## Searching among crystals of space group F-43m for a given maximum zone-centre phonon frequency without LO shift

The problem is to find which of 14 crystals of space group F-43m has a maximum zone-centre phonon frequency without LO shift of 314 cm⁻¹, within 30 cm⁻¹. The maximum zone-centre phonon frequency without LO shift is calculated with MACE-MPA-0 in MACE 0.3.16, for one candidate at a time. The table below gives the mean atomic mass of every candidate, which is known beforehand.

\begin{tabular}{lr}
\hline
candidate & mean atomic mass (u) \\
\hline
KLaZrHfO6 & 54.4 \\
Li2GaAu & 70.1 \\
BaCaYTaO6 & 54.3 \\
MnInAgPd & 96.0 \\
CsKMnH6 & 25.9 \\
FeMo4Se8 & 82.4 \\
TiSiO4 & 23.3 \\
TiCO4 & 20.6 \\
BaSrTiPbO6 & 57.6 \\
ZnCdNi4O8 & 38.6 \\
TiTaIr4 & 166.3 \\
InAuPtSn & 156.4 \\
TiGeO4 & 30.7 \\
SrCaScTcO6 & 36.6 \\
\hline
\end{tabular}

The choice is guided by a tendency seen in earlier results for crystals of space group F-43m: a higher mean atomic mass mostly goes with a lower maximum zone-centre phonon frequency without LO shift.

For CsKMnH6, the first candidate, the maximum zone-centre phonon frequency without LO shift is found to be 1672 cm⁻¹. This is too high, so a crystal with a higher mean atomic mass is taken next: TiTaIr4, with a mean atomic mass of 166.3 u. It gives 293 cm⁻¹. This crystal is therefore the one sought, and the search ends here.